Searching among crystals of space group P-42m that contain nitrogen for a given minimum direct gap

I wanted to find out which of 11 crystals of space group P-42m that contain nitrogen had a minimum direct gap of 1.355 eV, within 0.060 eV. The candidates were calculated one at a time with PBE in VASP 6.6.1.

Before the search began, the mean atomic mass of each candidate was known. It is given below.

| candidate | mean atomic mass (u) |
|---|---|
| ScAlGa2N4 | 33.43 |
| GaInB2N4 | 32.77 |
| YGa6InN8 | 45.88 |
| Sc2GaInN4 | 41.31 |
| ScAlIn2N4 | 44.70 |
| Al2GaInN4 | 36.82 |
| ScAl5Ga2N8 | 26.96 |
| YAlGa2N4 | 38.92 |
| ScAl2InN4 | 33.72 |
| AlGa6InN8 | 42.01 |
| AlGaIn2N4 | 47.80 |

Since earlier results for crystals of space group P-42m that contain nitrogen mostly paired a higher mean atomic mass with a smaller minimum direct gap, this was used to decide which candidate to try. The search began with AlGaIn2N4. Its minimum direct gap came out as 0.678 eV. This was too low, so a crystal with a lower mean atomic mass was chosen next: AlGa6InN8, whose mean atomic mass was 42.01 u. It gave 1.388 eV. This matched the target of 1.355 eV, and the search was stopped.